This search fixes the share of Si replaced by Hf for which TiSi3O8 (Immm) reaches a volume per atom of 10.591 Å³, give or take 0.200 Å³. Calculations: SevenNet-l3i5, SevenNet. We can run the calculations only at 0, 33.3, 66.7 and 100 %.

First run at 33.3 %: 9.869 Å³.

Too low so far, and the direction is unclear from a single run. We add a run at 0 %: 8.621 Å³.

The linear estimate from the last two runs points to 53 %. We run at 66.7 %, the closest setting we have, and get 10.984 Å³.

Neither 33.3 % nor 66.7 % gives a result within the tolerance of the target value, although 10.591 Å³ lies between them and the two settings are neighbours. 66.7 % is closer, at 10.984 Å³. Drawing a straight line between the two results, the target falls at about 55 %.